## Finding the share of As replaced by Bi that gives Cd2Ge2As3P (C2) a chosen volume per atom

The task is to find the share of As replaced by Bi at which Cd2Ge2As3P (C2) has a volume per atom of 29.87 Å³. A result within 0.30 Å³ counts. We use PET-OMat-S in UPET 0.3.1. The answer must come from the settings we can actually run. Those are 0, 33.3, 66.7 and 100 %, and only those.

We begin with a run at 0 %. It returns 25.53 Å³.

We started at the extreme setting. The value was too low. So we can only move in one direction, and 66.7 % comes next. It gives 30.03 Å³.

That is within the tolerance, so the search ends.

Between the runs, interpolation places exactly 29.87 Å³ near 64.3 %.